The aim was to find the biaxial strain in the (001) plane at which InTe (C2/m) has an in-plane stress of 0.44 GPa, to within 0.09 GPa, using PBE+D3(BJ) calculations in Quantum ESPRESSO. The available runs are restricted to -1.5, -0.75, +0.75 and +1.5 %, and intermediate settings were not computed.

We started at −0.75 %, which gives −0.44 GPa.
Given that more stretching needs more tensile stress, a value that is too low points toward +1.5 %, and the run there gave 0.89 GPa.
By a linear estimate from the last two results the target lies near +0.74 %, so the next run was at +0.75 %, the closest available, giving 0.44 GPa.
That is close enough to the target, 0.44 GPa, and the search stops here after three runs.